The target is a volume per atom of 28.444 Å³, with a tolerance of 0.500 Å³, and the candidates are 16 crystals that contain tellurium. Their volume per atom is calculated one by one with LDA in CP2K. The known values of the mean atomic mass for the candidates are collected in the following table.

| candidate | structure | mean atomic mass (u) |
|---|---|---|
| Zr4Te3Se3S2 | P3m1 | 87.4 |
| HgZnTe2 | P3m1 | 130.3 |
| As2Te2S | R3m | 87.4 |
| SiTe2 | CdI2 type | 94.4 |
| BiSb3Te4Se2 | R3m | 124.3 |
| InSb3Te4Se2 | R3m | 114.8 |
| Mo2TeSe3 | P-6m2 | 92.7 |
| InSbTe2S | R3m | 104.8 |
| PbBi2Te4 | I-4m2 | 162.2 |
| Bi2Te2S | R-3m | 141.0 |
| Mo2Te3Se | P-6m2 | 108.9 |
| Ge2Sn2TeSe3S4 | P3m1 | 73.0 |
| CdTe | zinc blende | 120.0 |
| Sn4TeSeS2 | P2/c | 93.2 |
| GeTe3S | Cm | 97.5 |
| FeTe | rock salt | 91.7 |

Among crystals that contain tellurium, earlier results show that those with a higher mean atomic mass mostly also have a larger volume per atom. This trend guided the choice of candidates.

The first calculation is made for As2Te2S and gives 23.828 Å³. With the result too low, InSb3Te4Se2 is chosen next for its higher mean atomic mass of 114.8 u. It gives 28.757 Å³. This crystal is therefore the one that was sought, found after two runs.